# Mg2Zn3O5 (C2/m): finding the shear strain between [010] and [100] for a given minimum direct gap

Find the shear strain between [010] and [100] that brings the minimum direct gap of Mg2Zn3O5 (C2/m) to 2.55 eV within 0.01 eV. Calculations use PBE in SIESTA. The available settings are 0, +1.5, +3 and +4.5 %. Runs cannot be performed anywhere else.

We start at 0 % and obtain 2.64 eV. The first run, at the outermost setting, gave a value that is too high. With that, the search can only move in one direction. Next comes +1.5 %, with a result of 2.60 eV. Linearly, the target would lie at about +3.4 %. The closest setting available is +3 %. It gives 2.54 eV. That is close enough to the target, so we stop here.